# Share of Ca replaced by Mg as a handle on the lattice parameter a of CaF2 (fluorite)

Task: find the share of Ca replaced by Mg at which the lattice parameter a of CaF2 (fluorite) reaches 5.270 Å, within 0.030 Å. Each trial is a PBE calculation in ABINIT 10.8.3. Keep in mind that calculations are possible at 0, 25, 50, 75 and 100 % only.

We start at 0 % and obtain 5.511 Å. Since the starting setting was an extreme one and its result came out too high, the search can only move in one direction. Trying 50 % gives 5.272 Å. Since this is within the tolerance, no further runs are needed. In total the search took two runs.